The question is which of 10 crystals of space group Fm-3m that contain fluorine has a minimum direct gap of 3.42 eV, within 0.10 eV. The minimum direct gap is calculated for one candidate at a time, with PBEsol in SIESTA 5.4.2. The formation energy of every candidate is known from earlier calculations. It is shown below.

| candidate | formation energy (eV/atom) |
|---|---|
| Na2PdF6 | -2.08 |
| Cs2SnF6 | -2.87 |
| Na3InF6 | -2.66 |
| K2PdF6 | -2.25 |
| Cs2GeF6 | -2.90 |
| Rb2PdF6 | -2.27 |
| Na6Se2ClO8F | -1.48 |
| Cs2PdF6 | -2.31 |
| Na3TlF6 | -2.35 |
| GeF3 | -2.21 |

Earlier results for crystals of space group Fm-3m that contain fluorine help here. In them, formation energy and minimum direct gap mostly move in opposite directions. The choice of candidate follows from this.

We start with Cs2SnF6. The calculation gives 5.41 eV. This is above the target. A higher formation energy should help. Cs2PdF6 has a formation energy of -2.31 eV/atom, and its result is 2.27 eV. A linear estimate from the last two results points to a formation energy of about -2.52 eV/atom. The closest remaining candidate is Na3InF6, with -2.66 eV/atom. Its result is 4.73 eV. The last two results define a straight line. That line reaches the target at a formation energy of about -2.47 eV/atom. Of the candidates left, Na3TlF6 is nearest (-2.35 eV/atom). It yields 3.45 eV. This is within the tolerance of the target. This crystal is the one we were looking for.